This entry follows a search through 9 crystals of space group Imma for a formation energy of -0.7554 eV/atom, within 0.1000 eV/atom. Each candidate is calculated in turn with MACE-MPA-0, using MACE.

Here is the mean nearest-neighbour distance for each candidate, taken from earlier calculations.

| candidate | mean nearest-neighbour distance (Å) |
|---|---|
| NbVMn | 2.585 |
| Cd2SnO4 | 2.142 |
| YAlO3 | 1.976 |
| LaAlO3 | 2.031 |
| ScAlO3 | 1.928 |
| AlCuMo | 2.518 |
| Sr2BiSb2P | 2.820 |
| HfSnSe4 | 2.713 |
| GaInCdO4 | 2.084 |

Earlier results for crystals of space group Imma show that those with a larger mean nearest-neighbour distance mostly have a higher formation energy. This helps decide which candidate to try next.

1. A first calculation for LaAlO3 gives a formation energy of -3.4659 eV/atom.
2. The result is below the target, so the next candidate should have a larger mean nearest-neighbour distance. HfSnSe4, with 2.713 Å, comes out at -0.8183 eV/atom.

That fits, so the search stops with this crystal.